The lattice parameter c of ZnBe2CdTe4 (Cm) is to be brought to 7.236 Å, within 0.030 Å, by adjusting the share of Te replaced by Se. All runs use revPBE+D3 in SIESTA 5.4.2. Results can be obtained at 0, 25, 50, 75 and 100 %. Intermediate or additional settings are not available.

At 0 %, the initial calculation yields 7.362 Å. An extreme setting was used for the first run, and the resulting value exceeded the target. The remaining settings all lie on one side of it. Of these, 25 % came next and gave 7.251 Å. With this result inside the tolerance, the search stops.